# A search among crystals that contain silicon for a wanted density

The question is this. Which of 11 crystals that contain silicon has a density of 3.093 g/cm³, within 0.200 g/cm³? The density is calculated for one candidate at a time, with SevenNet-l3i5 in SevenNet 0.13.0.

Each candidate is listed with its mean atomic mass, which is known beforehand.

```
candidate,mean atomic mass (u)
NiIrSi4 (R-3m),60.5
V2SiC (R-3m),35.5
CoNiSiGe (Pmm2),54.6
SrZrNi4Si4 (P4mm),52.6
SiGe7 (R3),67.1
Sr2ZrSi2O8 (P4bm),34.7
CdSiP2 (P-4m2),50.6
SiGe (NiAs type),50.4
TiSi3O8 (P3),21.7
Si7Ge (R3),33.7
SiPbO4 (F-43m),49.9
```

Among crystals that contain silicon, a higher mean atomic mass mostly goes with a higher density. We use this to guide the search. The search starts with NiIrSi4, which gives 6.879 g/cm³. This is too high. The next candidate should have a lower mean atomic mass. We take Si7Ge, with a mean atomic mass of 33.7 u. It gives 2.954 g/cm³. The result matches the target of 3.093 g/cm³. This crystal is the one sought.